## GeTe (R3m): setting the mean nearest-neighbour distance by share of Te replaced by Se

The question is which share of Te replaced by Se brings the mean nearest-neighbour distance of GeTe (R3m) to 2.7171 Å, within 0.0090 Å. Calculations with PET-OMAD-S in UPET answer it. Runs are possible only at 0, 25, 50, 75 and 100 %.

The search starts at 75 %. The result is 2.6507 Å. The value falls short of the target. One run cannot show which way to go. A second run at 25 % gives 2.7174 Å. The value falls inside the tolerance. The search took two runs in all. An interpolation between the runs places an exact 2.7171 Å at about 25.2 %.